Which of 16 crystals that contain carbon has an effective hole mass of 2.04 mₑ, within 0.09 mₑ? To answer this, I calculated the effective hole mass of one candidate after another with mBJ in VASP 6.6.1. The structures used here are those obtained from an earlier relaxation with PBEsol.

The table below gives the band gap of every candidate, taken from earlier calculations.

\begin{tabular}{lrr}
\hline
candidate & structure & band gap (eV) \\
\hline
Cs4PdPtC4 & P-3m1 & 1.66 \\
SiCO4 & Cmmm & 3.26 \\
Si4GeSn3C8 & R3m & 1.58 \\
MgCN2 & R-3m & 4.99 \\
ZrHgCO & P3m1 & 1.41 \\
Mg2CdC3N6 & C2/m & 4.34 \\
MgAl2C2 & P-3m1 & 2.44 \\
TiSi2C3 & P3m1 & 1.61 \\
ZnCdC2O6 & R-3 & 5.84 \\
SnC2O6 & C2 & 4.56 \\
Na2Zn2SeC & P4mm & 1.63 \\
CaC2 & I4/mmm & 2.59 \\
Si2CO6 & C2 & 8.61 \\
ZrSiC2 & P6\_3mc & 1.20 \\
HfHgCO & P3m1 & 1.30 \\
Si5Ge5SnC & Cm & 0.68 \\
\hline
\end{tabular}

For crystals that contain carbon, earlier calculations show that the effective hole mass mostly rises with the band gap: a larger band gap usually comes with a larger effective hole mass. This guided my choice.

Starting with Cs4PdPtC4, I obtain 0.54 mₑ.

Because this is too low, I picked MgCN2 next, with a larger band gap (4.99 eV). The calculation yields 1.32 mₑ.

Linearly, the last two results suggest a band gap of roughly 8.06 eV. The nearest remaining candidate, Si2CO6 (8.61 eV), gives 3.14 mₑ.

The last two results, joined by a straight line, point to a band gap of about 6.42 eV. Among those left, ZnCdC2O6 is closest, at 5.84 eV. It yields 1.98 mₑ.

This crystal is therefore the one I was looking for.